The aim is to determine the share of Zr replaced by Ta at which the Poisson's ratio of ZrB2 (P6/mmm) reaches 0.1692 to within 0.0040. The question is addressed through calculations with PBEsol in VASP 6.6.1. Runs were possible at 0, 33.3, 66.7 and 100 % only, and the discussion below is confined to these settings.

A first run is made at 0 %, yielding 0.1364. An extreme setting was chosen for the first run, and the result falls short of the target. Consequently the search is confined to one side of the range. The next run, at 66.7 %, returns 0.1946. The straight line defined by the last two results crosses the target at roughly 38 %. The run at 33.3 %, the nearest setting, gives 0.1682. As this value is within the tolerance of the target, the search is concluded, having required three runs in total.